Screening films that contain tungsten by surface energy

Among 12 films that contain tungsten, we look for one with a surface energy of 2.809 J/m², within 0.100 J/m². The surface energy is calculated for one candidate at a time with LDA in SIESTA.

For each of the candidates, the mean nearest-neighbour distance is known from previous calculations:

| candidate | crystal structure | film | mean nearest-neighbour distance (Å) |
|---|---|---|---|
| SrWO4(001) | I4_1/a | 5.9 Å | 1.8974 |
| WN(10-10) | wurtzite | 5.1 Å | 1.9066 |
| WP(100) | Pnma | 5.7 Å | 2.4158 |
| WMo2(001) | Fmmm | 20.0 Å | 2.6749 |
| W2Mo(001) | Fmmm | 6.7 Å | 2.6524 |
| HfWO4(100) | P4/nmm | 3.5 Å | 1.9665 |
| WO2(100) | rutile | 4.9 Å | 1.9269 |
| TiWO4(001) | P-42_1m | 11.6 Å | 1.9101 |
| Nb2WMo2(110) | C2/m | 8.5 Å | 2.6064 |
| SrW2O6(010) | C2/m | 8.8 Å | 1.9143 |
| IrWO4(010) | Cmmm | 6.7 Å | 1.9514 |
| TaW2(001) | Fmmm | 6.7 Å | 2.7179 |

Among films that contain tungsten, a larger mean nearest-neighbour distance has mostly gone together with a higher surface energy in earlier results, and the search makes use of this.

Starting with Nb2WMo2(110), we find a surface energy of 3.395 J/m².

Too high, so we move to a smaller mean nearest-neighbour distance. The choice is WP(100), whose mean nearest-neighbour distance is 2.4158 Å, and its result is 2.749 J/m².

The target of 2.809 J/m² has now been reached closely enough, and this crystal ends the search after two runs.